Which of 10 crystals that contain indium has a band gap of 0.26 eV, within 0.05 eV? I calculate the band gap one candidate at a time with PBEsol+D3(BJ) in GPAW 26.7.0. Known formation energies from earlier calculations, one per candidate:

```
candidate   structure  formation energy (eV/atom)
GaInS2            R3m                     −0.6465
GaInP2           P3m1                     −0.2197
In2CdSnAs4      I-42m                     −0.0830
AlIn2AsP2        P3m1                     −0.2217
InBP2           P-4m2                      0.0520
NaInCl4          R-3m                     −1.3455
AlGaIn2As4      P-42m                     −0.2092
Ga2InSb3         P3m1                     −0.0345
AlIn2Sb2As       P3m1                     −0.0594
Al4GaInAs6       C222                     −0.3006
```

Within crystals that contain indium, earlier results link a higher formation energy to a smaller band gap in most cases. I let this steer the search.

1. Starting with NaInCl4, I obtain 1.87 eV.
2. The result is above the target. Next is AlGaIn2As4, whose formation energy is higher at −0.2092 eV/atom. It gives 0.43 eV.
3. From a straight line through the two latest results, the target lies near a formation energy of −0.0751 eV/atom. In2CdSnAs4, with −0.0830 eV/atom, is closest and gives 0.00 eV.

Search ended without a match. The results and the guiding rule point to a formation energy between −0.2092 eV/atom and −0.0830 eV/atom, but none of the remaining candidates falls in that interval. Closest result: AlGaIn2As4, with 0.43 eV.